Here is how I searched 11 crystals of space group R-3m for a mean nearest-neighbour distance of 2.5740 Å, within 0.0400 Å. The runs used MS2 in VASP, one candidate at a time.

These are the known mean atomic masses of the candidates:

```
candidate  mean atomic mass (u)
Sb                       121.76
CaAs2C                    50.48
MnS                       43.50
B6As                      19.97
CsYS2                     71.48
AlRu                      64.03
CsLaS2                    83.98
Ag                       107.87
Bi                       208.98
SiGe                      50.36
AgBiTe2                  143.01
```

I chose by mean atomic mass. In earlier results for crystals of space group R-3m, crystals with a higher mean atomic mass mostly have a larger mean nearest-neighbour distance.

1. The first candidate was Sb. Its mean nearest-neighbour distance came out at 2.9325 Å.
2. Too high. Next was CsYS2, with a lower mean atomic mass of 71.48 u. The result was 2.9497 Å.
3. That didn't follow the rule. The result for CsYS2 moved away from the target, so more than mean atomic mass matters here. I kept going. Since the value is too high, the next candidate has a lower mean atomic mass. That is B6As, with 19.97 u. Its result is 1.7784 Å.
4. A straight line through the two latest results hits the target at a mean atomic mass of about 54.96 u. The best match left is CaAs2C, at 50.48 u, and it gave 2.0836 Å.
5. The result was below the target. So I went to a higher mean atomic mass and chose AlRu (64.03 u). That gave 2.5660 Å.

This one fits, so I stopped here.